# Crystals of space group Cmmm that contain oxygen: finding a match for a target effective electron mass

The question is which of 8 crystals of space group Cmmm that contain oxygen reaches an effective electron mass of 0.83 mₑ, give or take 0.02 mₑ. Each candidate gets its own PBEsol calculation in CP2K. The atomic positions and cells were relaxed with PBE first. Let's start from what we have: the minimum direct gap of every candidate, known from earlier calculations.

<table>
<tr><th>candidate</th><th>minimum direct gap (eV)</th></tr>
<tr><td>Hf2Sn3O10</td><td>1.988</td></tr>
<tr><td>Sc3TaO7</td><td>2.695</td></tr>
<tr><td>BaSrLi8B4O12</td><td>3.894</td></tr>
<tr><td>Ge2Sn3O10</td><td>0.459</td></tr>
<tr><td>Zr2TiSiO8</td><td>1.517</td></tr>
<tr><td>ScNbO4</td><td>2.120</td></tr>
<tr><td>TaAl3O7</td><td>1.474</td></tr>
<tr><td>Zr2Sn3O10</td><td>2.018</td></tr>
</table>

Looking at earlier results for crystals of space group Cmmm that contain oxygen, we see that a larger minimum direct gap usually comes with a larger effective electron mass. That tells us where to look. The first candidate is Zr2Sn3O10, which gives 0.36 mₑ. Since the result is below the target, we pick Sc3TaO7 with its larger minimum direct gap of 2.695 eV. That gives 0.82 mₑ. That's within the tolerance of the target, so we have found our crystal.